Which of 10 crystals that contain tellurium has a minimum direct gap of 2.02 eV, within 0.05 eV? I calculated the minimum direct gap with WC in FLEUR, one candidate at a time. All calculations start from structures that I relaxed earlier with PBEsol. I already had the mean atomic mass for each candidate, as given below.

```json
[
  {"candidate": "BeCd2Te3", "structure": "P3m1", "mean atomic mass (u)": 103},
  {"candidate": "Na2Te", "structure": "antifluorite", "mean atomic mass (u)": 58},
  {"candidate": "YCuTe2", "structure": "P3m1", "mean atomic mass (u)": 102},
  {"candidate": "MgScTe2I", "structure": "I-4m2", "mean atomic mass (u)": 90},
  {"candidate": "KAlTe2", "structure": "I4/mcm", "mean atomic mass (u)": 80},
  {"candidate": "Pb2TeS", "structure": "R-3m", "mean atomic mass (u)": 144},
  {"candidate": "Mg4TeSeS2", "structure": "Cmmm", "mean atomic mass (u)": 46},
  {"candidate": "MgCd2Te3", "structure": "I-4m2", "mean atomic mass (u)": 105},
  {"candidate": "WTeO6", "structure": "P4/mmm", "mean atomic mass (u)": 51},
  {"candidate": "GeTe", "structure": "rock salt", "mean atomic mass (u)": 100}
]
```

I relied on a trend seen in earlier results for crystals that contain tellurium: where the mean atomic mass is higher, the minimum direct gap mostly falls.

My first calculation was for YCuTe2. The result is 1.19 eV. Too low, so I looked for a lower mean atomic mass and took Na2Te (58 u). The result is 2.03 eV. This crystal meets the target of 2.02 eV, and I ended the search here.